Calculations with PBE in Quantum ESPRESSO are used to identify which of 12 films that contain oxygen has an electron affinity of 1.174 eV, within 0.100 eV. The candidates are treated one at a time. Earlier calculations provide the mean nearest-neighbour distance for each candidate, as given in the following table.

| candidate | crystal structure | film | mean nearest-neighbour distance (Å) |
|---|---|---|---|
| LiNbO2(11-20) | P6_3/mmc | 5.8 Å | 1.9737 |
| Y2O3(0001) | P-3m1 | 11.8 Å | 2.2842 |
| ZnCdO2(11-20) | R3m | 5.1 Å | 1.9685 |
| SiGeN2O(010) | Cc | 8.6 Å | 1.6935 |
| ZrO2(010) | P2_1/c | 10.5 Å | 2.0454 |
| LiAlO2(11-20) | R-3m | 4.2 Å | 1.8660 |
| MgV2O6(010) | C2/m | 5.2 Å | 1.7348 |
| BaMgAg2O4(001) | – | 9 Å, Mg at the surface | 2.0804 |
| BaSrHf2O6(100) | I-42m | 8.8 Å | 2.1421 |
| Cs6IClO2(11-20) | P-6m2 | 8.1 Å | 2.9879 |
| Y2Al2SeO5(11-20) | – | 11 Å, Se at the surface | 2.0086 |
| ZnSnO3(0001) | R-3 | 9.5 Å | 1.9966 |

The choice is guided by earlier results for films that contain oxygen, in which those with a larger mean nearest-neighbour distance mostly have a smaller electron affinity.

Starting with Y2O3(0001), the calculation gives an electron affinity of 2.223 eV. This is too high, so a crystal with a larger mean nearest-neighbour distance is taken next: Cs6IClO2(11-20), whose mean nearest-neighbour distance is 2.9879 Å. It gives 1.168 eV. This identifies the crystal sought, after two runs.